Determination of the pressure required for a given minimum optical phonon frequency of LiBO2 (P2_1/c)

For LiBO2 (P2_1/c), the pressure is sought at which the minimum optical phonon frequency equals 144.72 cm⁻¹ within a tolerance of 2.00 cm⁻¹. The calculations use PBEsol in VASP. At settings other than 0, 2, 4 and 6 GPa, no runs could be done.

The search begins at 2 GPa, where the result is 124.31 cm⁻¹. This value is too low. Since a single run does not indicate in which direction to proceed, a second run is made at 0 GPa. It gives 100.98 cm⁻¹. A straight line through the last two runs reaches the target at about 3.7 GPa. The nearest available setting is 4 GPa, which gives 132.48 cm⁻¹. A linear estimate from the last two results places the target near 5.6 GPa. The run is made at 6 GPa, the closest available setting, and yields 143.86 cm⁻¹. With this value the tolerance is met, and the search is complete.